Search over strain along [110] under uniaxial stress for Ca3Hf3Al2C2 (P-4m2). Target volume per atom: 20.641 Å³ within 0.010 Å³. Each run is a PBE calculation in VASP. The choice is limited to -0.5, 0, +0.5 and +1 %. Runs at other settings are not possible.

Starting point: 0 %. Result: 20.555 Å³. The value so far is too low. It is known that stretching a crystal usually gives it more volume. So the next setting is +1 %. It gives 20.682 Å³. By a straight line through the last two results, the target lies near +0.68 %. +0.5 % is the closest setting available. It yields 20.619 Å³. +0.5 % and +1 % are adjacent settings. Their results bracket the target of 20.641 Å³. Neither lies within the tolerance. The nearer one is +0.5 %, giving 20.619 Å³. The target would be reached at about +0.67 % on a straight line between them.